Among 14 crystals of three elements, the aim is to find a crystal with a maximum zone-centre phonon frequency without LO shift of 502.68 cm⁻¹, within 20.00 cm⁻¹. The calculations use PET-OMat-S in UPET and treat one candidate at a time.

The table below collects the bulk modulus of the candidates, as found in earlier calculations.

```
candidate	bulk modulus (GPa)
CoNiB2 (P4/mmm)	288.22
GaIn2As3 (P3m1)	51.53
Ti2MoN3 (Immm)	277.67
GdInN2 (R-3m)	138.77
Fe4Co5Ni (P4/mmm)	177.69
B4AsP3 (I-42m)	142.46
HfNb4N5 (C2/m)	269.15
CdHgS2 (R3m)	51.08
In2TeC (R3m)	44.02
VMnAg5 (Cm)	85.52
WMo3N4 (C2/m)	347.38
Ga2Cu2Pt (R3m)	116.33
ZnBe4Ag (F-43m)	119.83
MgMnF4 (Cmmm)	86.53
```

For crystals of three elements, earlier results indicate that the bulk modulus and the maximum zone-centre phonon frequency without LO shift tend to rise together: a higher bulk modulus mostly means a higher maximum zone-centre phonon frequency without LO shift. The choice of candidates follows this. The search starts with VMnAg5, which gives a maximum zone-centre phonon frequency without LO shift of 182.55 cm⁻¹. The result lies below the target. The next candidate therefore has a higher bulk modulus: HfNb4N5, at 269.15 GPa, which gives 626.88 cm⁻¹. The result lies above the target. The next candidate therefore has a lower bulk modulus: B4AsP3, at 142.46 GPa, which gives 782.78 cm⁻¹. Against the rule of thumb, B4AsP3 took the result further from the target. The bulk modulus is therefore not all that matters, and the search proceeds. With the value too high, a candidate with a lower bulk modulus follows. MgMnF4, whose bulk modulus is 86.53 GPa, gives 472.86 cm⁻¹. A straight line through the last two results puts the target at a bulk modulus of about 91.91 GPa. Of the candidates left, Ga2Cu2Pt comes nearest (116.33 GPa), and it gives 212.14 cm⁻¹. With Ga2Cu2Pt, the result moved in the wrong direction, so the bulk modulus does not fully determine the outcome. The search continues from here. With the value too low, a candidate with a higher bulk modulus follows. GdInN2, whose bulk modulus is 138.77 GPa, gives 500.91 cm⁻¹. With this, the search has found the crystal it was looking for after six runs.